**Matching a wanted minimum direct gap for GeSn (zinc blende) by adjusting the thickness of a hydrogen-capped film with (110) faces**

Question: at which thickness of a hydrogen-capped film with (110) faces does the minimum direct gap of GeSn (zinc blende) reach 1.69 eV, within 0.07 eV? We answer it with calculations using PBE in Quantum ESPRESSO. The available settings are 4.4, 6.6, 8.8 and 11 Å. There are no runs at any other setting.

First run, at 6.6 Å: 0.96 eV. That is too low, and one run does not tell us which way to go. So a second run at 8.8 Å: it gives 0.55 eV.

The result moved away from the target. So we try 4.4 Å instead, on the opposite side: 1.66 eV. That is close enough to 1.69 eV, within the tolerance, so the search ends after three runs.